## Choosing biaxial strain in the (100) plane to set the density of FeCo3 (P4/mmm)

I search for the biaxial strain in the (100) plane that brings the density of FeCo3 (P4/mmm) to 8.50 g/cm³ ± 0.02 g/cm³, calculating with PBE in GPAW. Runs are available at -1, 0, +1 and +2 % and at no other settings.

My first run is at 0 %. It gives 8.60 g/cm³.

The value so far is too high. Since stretching a crystal usually lowers its density, I moved to +1 %, which gives 8.49 g/cm³.

It matches the target of 8.50 g/cm³ within the tolerance. Search complete.